### Finding the pressure at which WSnO5 (I4mm) reaches a given lattice parameter c

At what pressure does the lattice parameter c of WSnO5 (I4mm) reach 9.205 Å, to within 0.040 Å? We answer this with calculations using r2SCAN in the unnamed code. In this exercise the calculations can be carried out only at the settings 0, 3, 6 and 12 GPa, so the answer must be chosen from among these values.

A first calculation at 0 GPa yields 9.281 Å. So far the value is too high. Since pressure usually shortens the lattice parameters, the next setting should lie on the side that corrects this, and we therefore try 6 GPa, which gives 8.904 Å. Since the target falls between the values at 0 GPa and 6 GPa, we try 3 GPa, a setting in between, and obtain 9.099 Å. The target of 9.205 Å falls between the results for 0 GPa and 3 GPa, two neighbouring settings, and neither of these results lies within the tolerance. The nearer is 0 GPa, at 9.281 Å. If the result changed linearly between the two settings, the target would be reached at about 1.3 GPa.

The following table brings the runs together in the order in which they were made, so the steps of the exercise can be followed at a glance.

<table>
<tr><th>pressure (GPa)</th><th>c (Å)</th></tr>
<tr><td>0</td><td>9.281</td></tr>
<tr><td>6</td><td>8.904</td></tr>
<tr><td>3</td><td>9.099</td></tr>
</table>